One at a time, 10 crystals of two elements are calculated with WC in SIESTA until one shows an elastic constant C13 of 57 GPa, within 5 GPa. Earlier calculations provide the volume per atom for every candidate, as collected in the following table.

| candidate | structure | volume per atom (Å³) |
|---|---|---|
| ZnSe | P4_2/mnm | 24.31 |
| GeS2 | P3_121 | 22.73 |
| Si3Sn | P-4m2 | 23.62 |
| GeSn | P3m1 | 29.34 |
| ZnS | P4_2/mnm | 20.73 |
| ZnO | P4_2/mnm | 12.35 |
| TiCu3 | Fm-3m | 12.36 |
| SrTe2 | I4/mcm | 33.76 |
| HfO2 | rutile | 12.41 |
| LiPd | WC type | 13.54 |

Among crystals of two elements, a larger volume per atom has mostly gone with a lower elastic constant C13 in earlier results, and this guides the search.

First comes GeSn, with an elastic constant C13 of 30 GPa. That is too low, so a crystal with a smaller volume per atom comes next: ZnSe, whose volume per atom is 24.31 Å³. It gives 47 GPa. On a straight line through the two latest results, the target lies near a volume per atom of 21.35 Å³. Among the remaining candidates, ZnS (20.73 Å³) is closest and yields 58 GPa. The crystal thus meets the target within the tolerance, and the search ended.